This exercise finds the pressure giving ZnAg6Sn (Pmm2) a mean nearest-neighbour distance of 2.82 Å, within 0.01 Å. All runs are PBEsol calculations in VASP 6.6.1. Only the settings 0, 2.5, 5 and 10 GPa are available for runs.

A first run at 0 GPa returns 2.84 Å. The value so far is too high. Since pressure usually brings the atoms closer together, the next run uses 5 GPa. It gives 2.80 Å. The last two runs define a line that meets the target near 2.5 GPa. Running at 2.5 GPa, the nearest setting, gives 2.82 Å. The result lies within the tolerance, and the target of 2.82 Å is met after three runs.

For reference, the runs described so far appear below in the order they were made.

| pressure (GPa) | mean nearest-neighbour distance (Å) |
|---|---|
| 0 | 2.84 |
| 5 | 2.80 |
| 2.5 | 2.82 |